## Choosing the biaxial strain in the (110) plane that gives MgO (rock salt) a target density

Let us find the biaxial strain in the (110) plane at which MgO (rock salt) reaches a density of 3.586 g/cm³, to within 0.007 g/cm³. We try settings one at a time, calculating each with VASP at the PBEsol level. Only the settings -0.8, 0, +0.8 and +1.6 % are open to us, so we work with these.

Run one is at −0.8 % and yields 3.634 g/cm³.

The current value is too high, and stretching a crystal usually lowers its density. Both together point to +0.8 % as the next setting. Running it gives 3.543 g/cm³.

Drawing a straight line through the last two points, we expect the target near +0.04 %. We run the closest setting, 0 %, and get 3.588 g/cm³.

This meets the target of 3.586 g/cm³ within the tolerance, which took three runs in all.